Using LAMMPS at the Stillinger-Weber level, we search for the biaxial strain in the (11-20) plane that brings the strain normal to the plane of CdS (wurtzite) to −0.6 % within 0.1 %. The accessible settings are limited to -2.4, -1.2, +1.2 and +2.4 %.

Initially, at −2.4 %, the value is 1.4 %.

The value so far is too high. Since a crystal that is stretched in a plane usually gets thinner across it, the next run uses +1.2 % and gives −0.6 %.

This value is within the tolerance, and the search stops here after two runs.